# Finding the pressure that gives CsInSO (Pmm2) a target lattice parameter a

For CsInSO (Pmm2), I searched for the pressure that brings the lattice parameter a to 3.63 Å ± 0.01 Å. All runs used PBE in VASP 6.6.1. In this setup, runs are possible only at 0, 1.5, 3 and 4.5 GPa.

I started at 0 GPa and obtained 3.67 Å. The last value was too high. Because pressure usually shortens the lattice parameters, I chose 3 GPa for the next run, and it gave 3.58 Å. A straight line through the last two runs reaches the target at about 1.3 GPa. The nearest available setting is 1.5 GPa, which gave 3.62 Å. The result lies within the tolerance of the target, so no further runs are needed.